Which crystal, of 9 crystals of the CsCl type, reaches a Debye temperature of 195.8 K, within 10.0 K? Candidates are calculated singly with r2SCAN in VASP.

Candidates with their known mean atomic mass:

| candidate | mean atomic mass (u) |
|---|---|
| YMg | 56.61 |
| CsBr | 106.41 |
| TiRu | 74.47 |
| CsCl | 84.18 |
| ZrRu | 96.15 |
| MnCo | 56.94 |
| NbMo | 94.43 |
| LaIn | 126.86 |
| CsI | 129.91 |

Among crystals of the CsCl type, a higher mean atomic mass has mostly gone with a lower Debye temperature in earlier results. The choice follows this trend. NbMo comes first. Its Debye temperature is 378.6 K. The last result is too high. A higher mean atomic mass points to LaIn (126.86 u), which gives 192.2 K. This crystal meets the target of 195.8 K, and the search ends after two runs.